The question addressed here is the biaxial strain in the (001) plane needed for the density of V2CoNiSi2 (P-4m2) to reach 5.887 g/cm³ within 0.006 g/cm³. It is answered by PBEsol calculations run in VASP. Calculations are available only at -1, -0.5, 0, +0.5 and +1 %.

At 0 %, the starting point, the value is 5.858 g/cm³. It is known that stretching a crystal usually lowers its density. Given a result that is too low, the search continued with -0.5 %, which gave 5.890 g/cm³.

The result is close enough to 5.887 g/cm³ to lie within the tolerance, so the search stops here. Interpolation between the runs places the exact value of 5.887 g/cm³ at about -0.453 %.